## Biaxial strain in the (001) plane needed for a chosen mean nearest-neighbour distance in MgSiAs2 (I-42d)

At what biaxial strain in the (001) plane does the mean nearest-neighbour distance of MgSiAs2 (I-42d) reach 2.4156 Å, within 0.0010 Å? Calculations with r2SCAN+D3(BJ) in VASP 6.6.1 were used to find out. Calculations are available only at the following settings: -3, -1.5, 0, +1.5 and +3 %.

The search begins at +1.5 %, which gives 2.4190 Å. The value so far is too high. Since stretching a crystal usually moves its atoms apart, the next setting to try is 0 %, which gives 2.4118 Å. No setting reaches the target within the tolerance. The target of 2.4156 Å lies between the results for 0 % and +1.5 %, which are neighbours, but neither is close enough. The nearer one is +1.5 %, with 2.4190 Å. A straight line between the two results would hit the target at about +0.8 %.